# Identification of a crystal with a prescribed minimum direct gap among crystals that contain aluminium

Which of 13 crystals that contain aluminium has a minimum direct gap of 2.159 eV, within 0.200 eV, is examined here with HSE06@PBE in GPAW, the minimum direct gap being calculated for one candidate at a time. The calculations were carried out on structures that had already been relaxed with PBE.

Each candidate's mean atomic mass, already known, is given in the table below.

```
candidate,mean atomic mass (u)
AlF3 (Cmcm),21
BaZrAl2O6 (R32),38
ZnAl4CdO8 (F-43m),30
AlGaTeO6 (P-42_1m),36
Al5InP6 (P31m),36
Al5GaAs6 (Pmm2),55
Ga3AlAs4 (P-43m),67
ZnAl6SnN8 (Pm),29
AlBN2 (R3m),16
MgHfAl2O6 (Imm2),35
Al2O3 (Pnnm),20
YAl2BiO6 (I-42m),45
AlGaO3 (I4/mcm),29
```

The choice of candidates was guided by earlier results for crystals that contain aluminium, according to which those with a higher mean atomic mass mostly show a smaller minimum direct gap.

The search is begun with AlGaTeO6, giving 3.002 eV. The value is too high, and BaZrAl2O6, having a higher mean atomic mass of 38 u, is therefore examined. It gives 5.005 eV. The rule of thumb is not borne out by BaZrAl2O6, whose result lies further from the target. Factors other than the mean atomic mass are evidently involved, and further candidates are calculated. To lower the result, a crystal with a higher mean atomic mass is selected: Al5GaAs6 (55 u). Its calculation yields 2.139 eV. This crystal meets the target within the tolerance and is thus the one being looked for.